Search for a specified density in crystals that contain tin

The aim is to find, among 9 crystals that contain tin, one whose density equals 3.6 g/cm³ within 0.2 g/cm³. Candidates are calculated one at a time with CHGNet 0.3.0, using the chgnet package.

The candidates and their known mean atomic mass are as follows.

<table>
<tr><th>candidate</th><th>structure</th><th>mean atomic mass (u)</th></tr>
<tr><td>Si3Sn</td><td>P3m1</td><td>50.74</td></tr>
<tr><td>ZnSnP2</td><td>I-42d</td><td>61.51</td></tr>
<tr><td>Li3Ag3Sn2</td><td>R3m</td><td>72.73</td></tr>
<tr><td>In3Pd8Sn</td><td>P-6m2</td><td>109.54</td></tr>
<tr><td>Sn6SeS5</td><td>C2/m</td><td>79.29</td></tr>
<tr><td>TiSnPb2O6</td><td>Fm-3m</td><td>67.70</td></tr>
<tr><td>Si7Sn</td><td>R3</td><td>39.41</td></tr>
<tr><td>TiCo2Sn</td><td>Heusler</td><td>71.11</td></tr>
<tr><td>Sn3N4</td><td>P6_3/m</td><td>58.88</td></tr>
</table>

Earlier results for crystals that contain tin show that those with a higher mean atomic mass mostly have a higher density. This guides the choice of candidates.

1. For Si7Sn, the first candidate, the density comes out as 3.2 g/cm³.
2. Being below the target, the result calls for a higher mean atomic mass. The next candidate, Si3Sn at 50.74 u, gives 3.5 g/cm³.

The search is thus complete after two runs, with this crystal as the result.